This search varies the biaxial strain in the (0001) plane for SiO2 (P3_221). The target is an in-plane stress of 0.4 GPa, give or take 0.1 GPa. The calculations use PBE+D4 in VASP. The settings available for runs are -1, -0.5, +0.5 and +1 %, and no others.

We start at +1 %. The result is 0.7 GPa. The current value is too high. The next setting follows from physics, because more stretching needs more tensile stress. We choose -0.5 %. It yields -0.4 GPa. Drawing a straight line through the last two results gives about +0.59 %. The nearest setting we can use is +0.5 %. There the value is 0.4 GPa. This falls within the tolerance of the target value, 0.4 GPa. The search ends after three runs.